The aim is to find, among 9 crystals of space group I222, one with a density of 5.8 g/cm³ to within 0.1 g/cm³. Candidates are calculated one after another using PET-OMat-S in UPET 0.3.1. The mean atomic mass is already known for every candidate and is listed below.

```
candidate	mean atomic mass (u)
Li6MnCoN4	17.63
InTlS2	95.83
K4CrCuS4	40.02
ZnHg5Te6	152.83
BaAg2SnSe4	98.46
Al2GaInSe4	69.30
BaHg2SnSe4	121.64
Ba4MgZnAs4	93.87
GaInTe2	109.94
```

Guided by earlier results for crystals of space group I222, in which a higher mean atomic mass mostly came with a higher density, the search picks its candidates accordingly.

First in line is ZnHg5Te6. Its calculated density is 8.0 g/cm³. Since the result exceeds the target, the next candidate is BaAg2SnSe4, with a lower mean atomic mass of 98.46 u. Its result is 5.5 g/cm³. According to a linear estimate from the last two results, the target corresponds to a mean atomic mass of about 104.98 u. The nearest remaining candidate is GaInTe2, at 109.94 u, which yields 5.8 g/cm³. With this value inside the tolerance, the search is complete after three runs.